**Progress report: biaxial strain in the (001) plane and the Fermi velocity of TaAl3 (I4/mmm)**

My target is a Fermi velocity of 3.369 ×10⁵ m/s for TaAl3 (I4/mmm), with a tolerance of 0.010 ×10⁵ m/s. I vary the biaxial strain in the (001) plane and calculate each setting with PBEsol in SIESTA. I can only run calculations at the following settings: -1, 0, +1 and +2 %.

At 0 % I get 3.261 ×10⁵ m/s. That is too low, but from one run I cannot yet say which way the setting should change. A second run at +2 % gives 3.098 ×10⁵ m/s. On a linear estimate through the last two runs, the target lies at about -1.3 %. I used -1 %, the nearest available, and obtained 3.375 ×10⁵ m/s. That is close enough to the target of 3.369 ×10⁵ m/s, and the search ends here.